The target is a density of 3.157 g/cm³, with a tolerance of 0.200 g/cm³. There are 14 crystals that contain oxygen to choose from. We calculate them one at a time, with PBE in VASP 6.6.1. Here are the candidates with their mean atomic mass. These values are known in advance.

```
candidate  structure  mean atomic mass (u)
ZrSi3O8        P-42m                  25.3
MgO            I-4m2                  20.2
Sn4Bi2O       P6/mmm                 129.8
NdGaO2        P6/mmm                  61.5
Bi2Te2O3      P4/mmm                 103.0
SnPb5O6         P4mm                 104.2
ZnO4           Pm-3m                  25.9
Ba2AlO        P4/mmm                  79.4
SbTe2O        P6/mmm                  98.2
Si9N8O6           P1                  20.0
Cd3CuO            P1                  83.4
CaO               P1                  28.0
Al8O11            P1                  20.6
MgSnO2         P-4m2                  43.8
```

Here is a useful pattern from earlier results. Among crystals that contain oxygen, the density is mostly higher when the mean atomic mass is higher. This guides the search.

1. The first candidate is Si9N8O6. Its density comes out as 2.666 g/cm³.
2. The result is below what we want. We turn to CaO, which has a higher mean atomic mass of 28.0 u. Its calculation gives 3.276 g/cm³.

So this crystal matches the target of 3.157 g/cm³. We can stop the search now.